The task is to find, among 10 crystals of space group P3m1, one with a band gap of 1.659 eV to within 0.070 eV. I run PBE in CP2K for one candidate after another. Before these calculations, I relaxed the crystal structures with PBEsol.

The candidates and their known mean atomic mass are as follows.

| candidate | mean atomic mass (u) |
|---|---|
| CrFeTeS | 67 |
| ZrMoN2 | 54 |
| CuIr | 128 |
| SnC | 65 |
| Si2GeC3 | 27 |
| Si5Ge6Pb | 65 |
| GaB3P2N2 | 24 |
| ScGaInN3 | 45 |
| Ti2SiPbO8 | 38 |
| SiGe3O8 | 31 |

For crystals of space group P3m1, earlier results link a higher mean atomic mass to a lower value of band gap in most cases. I pick candidates with this in mind.

My first run is for Ti2SiPbO8, and the result is 1.866 eV. The result is above the target. Next is ScGaInN3, with a higher mean atomic mass of 45 u, which gives 1.601 eV. This crystal meets the target, and I end the search.